For Pt (fcc), we look for the strain along [110] under uniaxial stress that gives a density of 21.936 g/cm³ within 0.008 g/cm³. The density is calculated with LDA, using SIESTA. Runs can be done at 0, +1.5, +3 and +4.5 %, and at no other setting.

Run 1 is at +1.5 % and gives 22.016 g/cm³.

At this point the result is too high. It is known that stretching a crystal usually lowers its density. Applying this, the next setting is +4.5 %, and the run gives 21.936 g/cm³.

No further runs are needed, because this value is within the tolerance. In total, the search took two runs.